The goal was to find, among 9 films that contain silicon, a crystal with a work function of 3.01 eV, give or take 0.07 eV. Candidates were calculated one by one with PBE+D3(BJ) in CP2K 2026.2.

Below are the candidates together with their mean nearest-neighbour distance, as found in earlier calculations.

| candidate | crystal structure | film | mean nearest-neighbour distance (Å) |
|---|---|---|---|
| Si2GeC(11-20) | R3m | 5.3 Å | 2.00 |
| Ba6SiGe3Sb2(010) | – | 8 Å, Sb at the surface | 3.03 |
| SiGeC(010) | Imm2 | 6.8 Å | 2.01 |
| CdSiAs2(11-20) | R3m | 6.1 Å | 2.43 |
| SrSi(100) | Cmcm | 4.8 Å | 2.76 |
| Ba2SiGe(010) | – | 8 Å, Si at the surface | 2.96 |
| Ba6SiGe3As2(010) | – | 8 Å, As at the surface | 2.99 |
| Ba6SiGe3Pb2(010) | – | 8 Å, Pb at the surface | 3.04 |
| CaSi(001) | Cmcm | 9.7 Å | 2.74 |

Previous calculations on films that contain silicon had shown a tendency for the work function to be smaller when the mean nearest-neighbour distance was larger. That tendency guided which candidate came next. The search began with Ba6SiGe3Sb2(010), which gave 3.15 eV. With the result too high, the next pick was Ba6SiGe3Pb2(010), whose mean nearest-neighbour distance was larger at 3.04 Å. It gave 3.03 eV. That was close enough to 3.01 eV, so this crystal was the one the search had been looking for. It took two runs.